### Locating the share of La replaced by Y at which La (fcc) reaches a set Young's modulus

The question for La (fcc) is which share of La replaced by Y gives a Young's modulus of 14.02 GPa within 3.00 GPa. Runs with PET-OMAD-S in UPET 0.3.1 settle it. Only the settings 0, 25, 50, 75 and 100 % can be computed, and the search is restricted to them.

At 0 %, the first result is 4.74 GPa. Run one was made at the edge of the available settings. Its value was too low, which leaves settings on one side only. Setting 50 % comes next and gives 28.98 GPa.

A straight line through the last two runs reaches the target at about 19 %. The nearest available setting is 25 %, which gives 16.03 GPa. That meets the target of 14.02 GPa within the tolerance. The search ends after three runs.

Table of runs to date, in the order performed:

```
share replaced (%)  Young's modulus (GPa)
0                                    4.74
50                                  28.98
25                                  16.03
```